Crystals that contain barium: selecting by Debye temperature

Question: which of 17 crystals that contain barium has a Debye temperature of 336.48 K, within 9.00 K? The Debye temperature is calculated with MACE-MPA-0+D3(BJ) in MACE, one candidate at a time. The table lists the volume per atom of each candidate. The values come from earlier calculations.

```
candidate       structure  volume per atom (Å³)
BaTi2SnO6          P4/mmm                  12.5
Ba3Hf2TiO9          P-3m1                  14.0
Ba2YbSbO6           Fm-3m                  15.3
Ba3SrO8              Immm                  16.5
Ba2SrTi3O9             Cm                  12.8
Ba2Ti3PbO9          P-3m1                  12.7
BaSrZrSnO6         P4/mmm                  14.4
Ba2ZrSnO6          P4/mmm                  14.8
BaCaZr2O6           Fm-3m                  14.7
Ba2TiPbO6          P4/mmm                  14.4
BaSrZrTiO6           Pmm2                  13.8
BaSrBi4O12           P2/m                  17.2
Ba2TaBiO6           Fm-3m                  16.2
Ba2Zr3HfSn2O12         Cm                  15.0
Ba4Hf2TiSnO12      I4/mmm                  14.1
Ba2Ta2O7            Fd-3m                  15.2
Ba2ZrPbO6           Fm-3m                  15.6
```

The choice rests on earlier results for crystals that contain barium. In these, the Debye temperature mostly falls as the volume per atom rises. For Ba2TiPbO6, the first candidate, the calculation gives 447.64 K. Since the result is too high, the next candidate has a larger volume per atom. This is Ba2TaBiO6, with 16.2 Å³. Its result: 339.77 K. This is the crystal that was sought.